The aim was a band gap of 3.54 eV for AlBN2 (P3m1), to within 0.04 eV, by adjusting the thickness of a film with (11-20) faces. The calculations used HSE06@PBE in GPAW 26.7.0. The crystal structures had been relaxed with PBEsol before these calculations. Calculations can only be run at the following settings: 4.3, 5.7, 7.1 and 8.6 Å.

At 8.6 Å, the calculation gives 3.91 eV. With the first run at the end of the available range giving a value that is too high, all remaining settings lie on one side of it. Of these, 5.7 Å is tried next and gives 3.55 eV. This agrees with 3.54 eV within the tolerance, so no further runs are needed.